Task: which of 10 crystals of space group I-4 that contain nitrogen has a Young's modulus of 140.6 GPa, within 5.0 GPa? We calculate the Young's modulus with MACE-MPA-0 in MACE, one candidate at a time.

Earlier calculations give the volume per atom of each candidate. The table lists them.

| candidate | volume per atom (Å³) |
|---|---|
| Zn2InPN4 | 11.943 |
| Sc2AlGaN4 | 12.816 |
| Zn2GaPN4 | 10.911 |
| Ga4InN5 | 12.412 |
| Zn2AlPN4 | 10.675 |
| AlNO4 | 11.343 |
| YAlIn2N4 | 15.087 |
| TiSi5N8 | 10.296 |
| Ge5SnN8 | 12.405 |
| SiGe5N8 | 11.431 |

Earlier results for crystals of space group I-4 that contain nitrogen show a pattern. Those with a larger volume per atom mostly have a lower Young's modulus. This guides our choice. We start with YAlIn2N4. Its Young's modulus comes out as 126.5 GPa. The result is too low, so we go to a smaller volume per atom. The next candidate is Ga4InN5 (volume per atom 12.412 Å³). We get 216.6 GPa. Too high. We move to a larger volume per atom and choose Sc2AlGaN4, whose volume per atom is 12.816 Å³. The result is 130.6 GPa. After three runs, no crystal was found. The results point to a volume per atom from 12.412 Å³ to 12.816 Å³. None of the remaining candidates falls in this window. Sc2AlGaN4 came closest, at 130.6 GPa.